We want the strain along [110] under uniaxial stress that brings the maximum lasting d-shell moment of Fe3Pt (Cu3Au type) to 2.302 μB, give or take 0.005 μB. Calculations with PBEsol+DMFT, run in w2dynamics, are used to find it. Before these calculations, all structures were relaxed with r2SCAN. The DMFT results are for the paramagnetic state at 600 K. For reference, the available settings are 0, +1.5, +3 and +4.5 %, and no others.

First run at 0 %: 2.270 μB.

As the opening run used the end-most setting and the result was too low, the search can only go one way from here. +1.5 % gave 2.304 μB.

Inside the tolerance, so no further runs are needed. Two runs in all.

An interpolation between the runs suggests that 2.302 μB itself would come at roughly +1.41 %.